The aim is to identify which of 13 crystals of three elements has a density of 9.0 g/cm³, to within 0.3 g/cm³. The density is calculated with PBEsol in VASP, one candidate at a time.

Each candidate is listed below together with its mean atomic mass, which is already known.

```
candidate  structure  mean atomic mass (u)
Zn5Te4S          R3m                  86.9
KLiS2           P3m1                  27.5
Ag3SiP7       P2_1/m                  51.7
Si2Ge3C         P3m1                  47.7
Al3AsP2           Cc                  36.3
ScIn2N3         Immm                  52.8
Fe3Co4Ni5       Pmm2                  58.1
Mg2TeS          P3m1                  52.1
Zn2In2O5    P6_3/mmc                  48.9
Al2AsP           R3m                  40.0
VW3O8           Cmmm                  60.9
TiTaN2          Amm2                  64.2
ZnCd6S7           Cm                  68.9
```

In selecting candidates, use is made of the observation, based on earlier results for crystals of three elements, that a higher mean atomic mass is mostly associated with a higher density.

The calculation for ScIn2N3, taken first, gives 7.2 g/cm³.

This value is too low, so a crystal with a higher mean atomic mass is considered next: TiTaN2, whose mean atomic mass is 64.2 u. It gives 10.5 g/cm³.

A linear estimate from the last two results puts the target near a mean atomic mass of 59.0 u. The closest remaining candidate is Fe3Co4Ni5 (58.1 u), which yields 9.1 g/cm³.

The result matches the target of 9.0 g/cm³ within the tolerance, so this crystal is identified as the one sought.